### Choice of pressure to reach a specified density for BaCa2Ti3O9 (Cmmm)

Using Quantum ESPRESSO 7.5 with PBE, a series of runs is made to locate the pressure at which the density of BaCa2Ti3O9 (Cmmm) matches 4.640 g/cm³ to within 0.008 g/cm³. The available runs are restricted to 0, 1.5, 3, 4.5 and 6 GPa.

Starting at 4.5 GPa yields 4.714 g/cm³. The value so far is too high. Since pressure raises the density, the next setting lies on the side this indicates, and 3 GPa gives 4.676 g/cm³. The last two points, joined by a straight line, meet the target at around 1.6 GPa. Taking the nearest available setting, 1.5 GPa, the result is 4.638 g/cm³. The result is within tolerance, which concludes the search.